A band gap of 1.940 eV, within 0.090 eV, is to be found among 10 crystals that contain hafnium. Calculations with PBEsol in FLEUR MaX-R8.1 are carried out for one candidate at a time. The geometries had been obtained in advance by relaxation with PBE.

For all candidates the mean atomic mass is known in advance. The values are given in the following table.

```
candidate            mean atomic mass (u)
HfS (rock salt)                       105
HfSn3O8 (Pmmm)                         55
HfTiO4 (I-4m2)                         48
HfWSe8 (P422)                          99
Hf3BC2 (I4/mmm)                        95
HfTaC2 (P2/m)                          96
K2Li2HfTiN4 (I-42m)                    37
Na2Hf2O5 (P4/mmm)                      54
ZrHf2O6 (Immm)                         60
Hf4VCN4 (R3m)                          83
```

The selection makes use of the observation, from earlier results for crystals that contain hafnium, that a higher mean atomic mass is mostly accompanied by a smaller band gap. For the first candidate, Hf3BC2, the calculation gives 0.000 eV. To raise the result, a crystal with a lower mean atomic mass is required, and HfSn3O8, with 55 u, is selected. It gives 1.262 eV. A crystal with a lower mean atomic mass is needed because the last value is too low. The choice falls on K2Li2HfTiN4 (mean atomic mass 37 u), which gives 1.937 eV. Since this value lies within the tolerance, the crystal is identified as the one that was sought, three runs having been made in all.